The goal is a crystal with a minimum direct gap of 0.36 eV. A deviation of up to 0.08 eV is accepted. There are 12 crystals of space group R3m to choose from. We calculate them one by one with PBEsol in GPAW. A separate relaxation with r2SCAN gave the crystal structures used here. The mean atomic mass of each candidate is already known. The table lists it.

```
candidate  mean atomic mass (u)
BaAsH                        71
MgZnS2                       38
ZnBeS2                       35
GeTe                        100
GaBSbAs                      69
AlInP2                       51
InAlSb2                      96
GaAlP2                       40
Zn3CdSe3S                    72
AlInAs2                      73
Al2SbP                       52
GeSnTeSe                     99
```

The choice follows a trend seen in earlier results for crystals of space group R3m. Those with a higher mean atomic mass mostly have a smaller minimum direct gap.

The first candidate is AlInP2. Its minimum direct gap comes out at 1.49 eV.

This lies above the target. We therefore try AlInAs2, whose mean atomic mass is higher, at 73 u. Its result is 0.49 eV.

The result is too high. We turn to a higher mean atomic mass and choose InAlSb2 (96 u). It yields 0.32 eV.

This is the crystal that was sought.